# The pressure at which Sb2TeS2 (I4/mmm) reaches the wanted lattice parameter c

The aim was a lattice parameter c of 12.18 Å for Sb2TeS2 (I4/mmm), within 0.03 Å, by adjusting the pressure. All runs were PBEsol calculations in VASP. The set-up only allows runs at 0, 2, 4 and 8 GPa, so I can't check any intermediate values.

A first calculation at 0 GPa came out at 12.36 Å. Because pressure usually shortens the lattice parameters, a value that is too high tells you which side of the range to search. I therefore went to 4 GPa and got 12.06 Å. Drawing a straight line through the last two results gives about 2.4 GPa for the target. The closest setting I could use was 2 GPa, and there the result was 12.19 Å. That falls within the tolerance, so no further runs were needed.